The question here is which strain along [0001] under uniaxial stress gives Al2O3 (R3m) a maximum zone-centre phonon frequency without LO shift of 887 cm⁻¹, within 1 cm⁻¹. We calculate the maximum zone-centre phonon frequency without LO shift with rigid-ion Morse, using LAMMPS 22 Jul 2025. For this question, the available settings are -2.4, -1.2, 0, +1.2 and +2.4 %, and we cannot compute any values in between.

We begin with a run at 0 %, which gives 883 cm⁻¹. This is too low, and one run does not show which way to move, so we make a second run at −2.4 %. It gives 891 cm⁻¹. The last two runs suggest, by a straight line, that the target lies at about −1.2 %. We therefore run at −1.2 %, the closest available choice, and get 887 cm⁻¹. Since the value is within the tolerance, the search ends.